### Screening crystals that contain tellurium by density

Among 10 crystals that contain tellurium, which has a density of 5.60 g/cm³? We accept a deviation of 0.06 g/cm³. The density comes from Stillinger-Weber calculations in LAMMPS, one candidate at a time. As a guide, here is the known mean atomic mass of every candidate.

<table>
<tr><th>candidate</th><th>structure</th><th>mean atomic mass (u)</th></tr>
<tr><td>ZnCd2TeSeS</td><td>Pmn2_1</td><td>88</td></tr>
<tr><td>Zn10TeSe8S</td><td>Cm</td><td>72</td></tr>
<tr><td>Zn3HgTe3Se</td><td>R3m</td><td>107</td></tr>
<tr><td>Zn4TeSeS2</td><td>Amm2</td><td>67</td></tr>
<tr><td>Cd4Te3Se</td><td>Cm</td><td>114</td></tr>
<tr><td>Zn3TeS2</td><td>I-4m2</td><td>65</td></tr>
<tr><td>Zn3CdTe4</td><td>Pmm2</td><td>102</td></tr>
<tr><td>Cd2HgTe2S</td><td>Imm2</td><td>119</td></tr>
<tr><td>Cd6Te3Se2S</td><td>P31m</td><td>104</td></tr>
<tr><td>Zn4CdTeSe4</td><td>R3m</td><td>82</td></tr>
</table>

In crystals that contain tellurium, a higher mean atomic mass tends to come with a higher density. Earlier results show this, and it steers the next pick. We start with Zn3TeS2, which gives 4.71 g/cm³. That is too low. So we take a crystal with a higher mean atomic mass: Zn3CdTe4, at 102 u. It gives 5.72 g/cm³. We need to come down, so we choose ZnCd2TeSeS, whose mean atomic mass is lower, at 88 u. This gives 5.45 g/cm³. The search stopped after three runs without a match. The guiding rule and the results place the wanted mean atomic mass between 88 u and 102 u. No untried crystal lies in this interval. The closest value, 5.72 g/cm³, belonged to Zn3CdTe4.